**Selecting one of the crystals that contain indium by its effective hole mass**

The question here is which of 10 crystals that contain indium has an effective hole mass of 0.82 mₑ, to within 0.03 mₑ. I calculated the effective hole mass of the candidates one after another with r2SCAN+D3(BJ)-ATM, using the unnamed plane-wave code. Earlier calculations provide the minimum direct gap for each of the candidates. These values are collected in the table below.

```
candidate,minimum direct gap (eV)
Al2InSb3 (Cm),1.25
InOF (Fddd),2.18
GaIn3Se4 (Cm),0.87
Sc4InN5 (I4/mmm),0.60
GaInS2 (P-6m2),1.57
YSc2In2N5 (R3m),2.09
YAlGaInO6 (R3),3.61
Al2GaIn2As5 (R3m),0.68
In2Ag2SeS3 (C2),0.74
GaInSe2 (R3m),0.92
```

Within crystals that contain indium, earlier calculations show that the effective hole mass mostly rises together with the minimum direct gap, such that a larger minimum direct gap means a larger effective hole mass. The search followed this trend.

The search opened with In2Ag2SeS3, which yielded 0.31 mₑ. The result lies below the target, which calls for a larger minimum direct gap. I took Al2InSb3, at 1.25 eV, and its calculation gave 0.16 mₑ. The result for Al2InSb3 moved away from the target, contrary to the rule of thumb, so the minimum direct gap is evidently not all that matters. I continued the search nonetheless. With the result too low, I selected InOF, which has a larger minimum direct gap of 2.18 eV. It yielded 0.83 mₑ. The crystal thus meets the criterion, and the search was complete after three runs.